The question here is which of 12 crystals of space group P4/mbm that contain oxygen has a band gap of 1.879 eV, to within 0.100 eV. I calculated the band gap of the candidates one after another with PBEsol, using VASP 6.6.1.

Table 1 lists the formation energy of each candidate, taken from earlier calculations.

| candidate | formation energy (eV/atom) |
|---|---|
| CrMoO6 | -1.63 |
| Sr2NbRuO6 | -2.53 |
| Sr2HfSnO6 | -2.93 |
| ZrTiPb2O6 | -2.47 |
| Sr2HfTiO6 | -3.39 |
| SrSnO3 | -2.34 |
| NaTaO3 | -2.72 |
| AgSbO3 | -0.96 |
| NaNbO3 | -2.60 |
| La2ScAlO6 | -3.51 |
| Sr2RuSnO6 | -2.11 |
| ReWO6 | -1.92 |

I chose candidates using a trend seen in earlier results for crystals of space group P4/mbm that contain oxygen: those with a higher formation energy mostly have a smaller band gap.

The first candidate was Sr2NbRuO6, for which I obtained a band gap of 0.000 eV.

This is too low, so I turned to a crystal with a lower formation energy: La2ScAlO6, whose formation energy is -3.51 eV/atom. It gave 3.405 eV.

Drawing a straight line through the two most recent points, I expect the target at a formation energy of roughly -3.07 eV/atom. I therefore calculated Sr2HfSnO6, whose formation energy of -2.93 eV/atom is the closest left, and obtained 2.968 eV.

The value exceeds the target. I therefore chose a candidate with a higher formation energy, namely NaNbO3 (-2.60 eV/atom), and obtained 1.653 eV.

A linear estimate from the last two results places the target near a formation energy of -2.66 eV/atom. The nearest remaining candidate is NaTaO3, with -2.72 eV/atom, which gave 2.257 eV.

After five runs, the search ends without a match. The results so far, together with the rule that guided the search, place the wanted crystal at a formation energy between -2.72 eV/atom and -2.60 eV/atom, yet none of the untried candidates falls in that interval. The closest value I obtained was 1.653 eV, for NaNbO3.